### Control of density in NbAs (I4_1md) by strain along [100] under uniaxial stress

The objective is a density of 8.014 g/cm³ for NbAs (I4_1md), to within 0.005 g/cm³, by adjusting the strain along [100] under uniaxial stress. Each run is a PET-OMat-S+D3(BJ) calculation in UPET. Calculations are available only at the following settings: -1.5, 0, +1.5 and +3 %.

The first run, at 0 %, gives 8.079 g/cm³. With the result too high, the next setting is chosen on the side indicated by physics: stretching a crystal usually lowers its density. The run at +1.5 % returns 8.047 g/cm³.

Drawing a straight line through the two most recent results gives an estimate of about +3.0 %. At +3 %, the nearest setting available, the value is 8.011 g/cm³. This meets the tolerance, and the search is complete after three runs.